Matching a target band gap in PtH4 (I4_1md) by varying the biaxial strain in the (001) plane

The biaxial strain in the (001) plane is sought at which the band gap of PtH4 (I4_1md) reaches 3.33 eV, within 0.01 eV. This is answered by calculations with GLLB-SC in GPAW. A separate method, PBEsol, was used earlier to relax the structures. Calculations can be carried out at -2, -1, 0, +1 and +2 %, and at no other settings.

The search is started at 0 %. The result is 3.25 eV.

The value is too low. Which way to go cannot be told from one run. A second run at -1 % gives 3.18 eV.

A straight line through the last two results points to about +1.1 %. The closest available setting, +1 %, gives 3.33 eV.

The target of 3.33 eV is therefore reached within the tolerance. The search stops here.